Target: band gap of BaSrZr2O6 (Imm2) equal to 3.449 eV within 0.004 eV, varying strain along [001] under uniaxial stress. Method PBE, code Quantum ESPRESSO. Only -1.2, 0, +1.2 and +2.4 % can be run, and nothing in between.

The initial calculation at 0 % gives 3.488 eV. Above the target, and one run cannot tell which way to move. At +1.2 %: 3.451 eV. That is close enough to 3.449 eV to be within the tolerance, so no further runs are needed.